# Biaxial strain in the (0001) plane and the minimum direct gap of KAlSiO4 (P31c)

At which biaxial strain in the (0001) plane does the minimum direct gap of KAlSiO4 (P31c) equal 6.362 eV, within 0.020 eV? The question is answered by HSE06@PBE calculations in GPAW 26.7.0. The crystal structures were relaxed beforehand with PBEsol, a different method from the one used for these values. Calculations can be carried out only at the following settings: -3, -2, -1 and 0 %.

The search begins at -1 %, where the result is 6.399 eV. The value lies above the target. To establish the direction, a second run is made at -2 %, with the result 6.471 eV. Since the last step went in the wrong direction, the setting is moved to the other side, to 0 %, giving 6.322 eV. For -1 % the result was 6.399 eV, the closest obtained to the target of 6.362 eV. It nevertheless lies outside the tolerance, as does the result for the other neighbouring setting, and no setting between -1 % and 0 % is available. Linear interpolation between them gives about -0.5 %.